### Search among films with (010) faces that contain oxygen for a given ionisation energy

Which of 17 films with (010) faces that contain oxygen has an ionisation energy of 5.01 eV, within 0.10 eV? Candidates are calculated one at a time with PBE in VASP. The mean nearest-neighbour distance of every candidate is known from earlier calculations and is listed below.

| candidate | crystal structure | film | mean nearest-neighbour distance (Å) |
|---|---|---|---|
| Sr2CuO3(010) | Immm | 8.0 Å | 2.117 |
| SiGeO4(010) | P2_1/c | 6.6 Å | 1.774 |
| Zr2WO6(010) | – | 8 Å, W at the surface | 1.974 |
| Li2PdO2(010) | Immm | 7.6 Å | 1.944 |
| YNbO4(010) | C2/c | 5.5 Å | 1.918 |
| Al2O3(010) | Pnnm | 14.6 Å | 1.725 |
| Zn2CdO3(010) | Imm2 | 15.3 Å | 2.006 |
| ZrSiN2O(010) | Cc | 8.6 Å | 1.723 |
| RbAlO2(010) | Pna2_1 | 11.9 Å | 2.028 |
| HfSn3O8(010) | Cmmm | 10.3 Å | 2.038 |
| BiSbO4(010) | Cmmm | 11.2 Å | 2.082 |
| Mg2ZnO3(010) | Immm | 6.4 Å | 2.119 |
| La2LuYO6(010) | Cm | 3.8 Å | 2.174 |
| MgZn2CdO4(010) | Cm | 6.8 Å | 1.961 |
| GeO2(010) | Pbcn | 8.1 Å | 1.843 |
| Ba2LaNbO6(010) | C2/m | 12.3 Å | 2.179 |
| Li3Zn2SbO6(010) | C2/m | 4.6 Å | 1.965 |

Among films with (010) faces that contain oxygen, earlier results show that a larger mean nearest-neighbour distance mostly goes with a lower ionisation energy. This guides the choice of candidates.

Starting with Al2O3(010), the result is 7.41 eV. The result lies above the target, so the search moves to a larger mean nearest-neighbour distance. Zr2WO6(010), at 1.974 Å, gives 5.54 eV. The last two results give a linear estimate of about 2.045 Å for the mean nearest-neighbour distance, so HfSn3O8(010), at 2.038 Å, is next. It gives 7.11 eV. Against the rule of thumb, HfSn3O8(010) moved the result away from the target. Mean nearest-neighbour distance alone does not decide, and the search goes on. Since the value is too high, the next candidate is La2LuYO6(010), whose mean nearest-neighbour distance is larger (2.174 Å). Result: 4.51 eV. A straight line through the last two results puts the target at a mean nearest-neighbour distance of about 2.148 Å. Of the remaining candidates, Mg2ZnO3(010) comes nearest (2.119 Å) and gives 5.04 eV. With this crystal the target 5.01 eV is met, and the search ends after five runs.